Goal for V2Zn2O7 (C2/m): find the biaxial strain in the (001) plane that gives a band gap of 3.82 eV, to within 0.01 eV. Runs are done in VASP at the HSEsol level. The crystal structures were relaxed beforehand with HSE06. We can set up runs at -4.5, -3, -1.5 and 0 % and at no other setting.

Run 1, at 0 %, yields 3.84 eV.

Too high on the first run, which already used an extreme setting. The remaining choices all lie on one side. Trying -3 %: 3.70 eV.

Between -3 % and 0 % the value must cross the target. At -1.5 % the result is 3.78 eV.

Neighbouring settings -1.5 % and 0 % bracket 3.82 eV, and neither result is within the tolerance. So no setting is found. 0 % comes closest with 3.84 eV. Interpolating linearly gives about -0.5 % for the target.